Using MACE-MPA-0 in MACE 0.3.16, we calculate the elastic constant C44 of 9 crystals that contain carbon one at a time until one reaches 59.34 GPa, within 6.00 GPa. From earlier calculations, the formation energy of each candidate is already known, and the values are listed below.

| candidate | structure | formation energy (eV/atom) |
|---|---|---|
| MgNi3C | Pm-3m | -0.1591 |
| Hf3WC4 | Pm-3m | -0.7224 |
| Zr3CN2 | P-3m1 | -1.4971 |
| Li2GeC | P6_3/mmc | 0.7368 |
| Al2CO | P-4m2 | -1.3393 |
| Zr5Al2C3 | R-3m | -0.7352 |
| Rb4AuRhC4 | P-3m1 | 0.0083 |
| TaW2Mo3C6 | P3m1 | -0.1264 |
| TaV3C4 | P-6m2 | -0.3062 |

Within crystals that contain carbon, those with a higher formation energy have in earlier results mostly shown a lower elastic constant C44, so the formation energy serves as a guide when choosing among the candidates.

We start with TaV3C4 and obtain an elastic constant C44 of 97.19 GPa. That is too high, so the next candidate should have a higher formation energy: Rb4AuRhC4, with 0.0083 eV/atom, which gives 4.81 GPa. On a straight line through the last two points, the target corresponds to a formation energy of about -0.1773 eV/atom. We therefore take MgNi3C, whose formation energy of -0.1591 eV/atom is the closest left, and obtain 52.32 GPa. After three runs, the search stops without finding the crystal it was meant to find. The rule behind the search and the values obtained so far place the wanted formation energy between -0.3062 eV/atom and -0.1591 eV/atom, but no remaining candidate has a formation energy in that range. Of the crystals computed, MgNi3C came closest, with 52.32 GPa.